The volume per atom of crystals of two elements and the search for a target value

The task was to find which of 10 crystals of two elements had a volume per atom of 44.7 Å³, within 0.7 Å³. The volume per atom was calculated with r2SCAN+rVV10 in VASP for one candidate at a time. The following table lists the candidates with their mean atomic mass, which did not need to be calculated.

```
candidate           mean atomic mass (u)
SnTe (zinc blende)                123.16
GaN (CsCl type)                    41.87
ZrSe3 (Cmme)                       82.03
Al2O3 (P-3m1)                      20.39
ZrC (rock salt)                    51.62
Pb2S3 (Pm-3m)                     102.12
BaO (rock salt)                    76.66
TiAl (CsCl type)                   37.42
Be3C (I4/mmm)                       9.76
InP (rock salt)                    72.90
```

The choice was guided by earlier results for crystals of two elements, in which a higher mean atomic mass was mostly found together with a larger volume per atom.

The first calculation was for Pb2S3, and the result was 26.7 Å³.

The value was too low. The next candidate therefore had a higher mean atomic mass: SnTe, with 123.16 u, which gave 45.2 Å³.

This identified the crystal that had been sought, so no more candidates were checked.